The aim is to find, among 11 films that contain gallium, one whose surface energy is 0.80 J/m² to within 0.09 J/m². Each candidate is calculated in turn with r2SCAN+D3(BJ), using the unnamed code. The table below lists the mean nearest-neighbour distance for each candidate, taken from earlier calculations.

```
candidate         crystal structure    film  mean nearest-neighbour distance (Å)
GaInAsP(11-20)                  R3m   8.3 Å                                 2.41
Al3GaO6(11-20)                  R-3   9.8 Å                                 1.80
GaAlP2(110)                   I-42d   5.8 Å                                 2.33
Ga2SiGeO7(010)                   Cm  12.2 Å                                 1.72
AlGaInAs3(010)                 Imm2   8.3 Å                                 2.47
Sc4AlGaN6(010)                 C2/m  13.8 Å                                 2.10
GaAlN2(100)                   P-4m2  11.0 Å                                 1.87
ScGaCu2O4(11-20)              P-3m1   7.7 Å                                 1.87
AlGa4P5(100)                   Imm2   5.8 Å                                 2.33
Al2GaInN4(100)                  I-4  11.3 Å                                 1.88
GaInS3(11-20)                   R3c   9.5 Å                                 2.31
```

For films that contain gallium, earlier calculations suggest that the mean nearest-neighbour distance and the surface energy tend to move in opposite directions: a larger mean nearest-neighbour distance mostly means a lower surface energy. That guides which candidate to try.

1. To start, we calculate Ga2SiGeO7(010) and get 1.70 J/m².
2. The value lies above the target, and Sc4AlGaN6(010), whose mean nearest-neighbour distance of 2.10 Å is larger, is tried next. The result is 3.18 J/m².
3. This time the rule of thumb did not hold: Sc4AlGaN6(010) took us further from the target. So the mean nearest-neighbour distance is not all that matters here. The search goes on. Being too high, this points towards a larger mean nearest-neighbour distance. The candidate AlGaInAs3(010), with a mean nearest-neighbour distance of 2.47 Å, gives 0.83 J/m².

That fits the target of 0.80 J/m², so this crystal is the answer.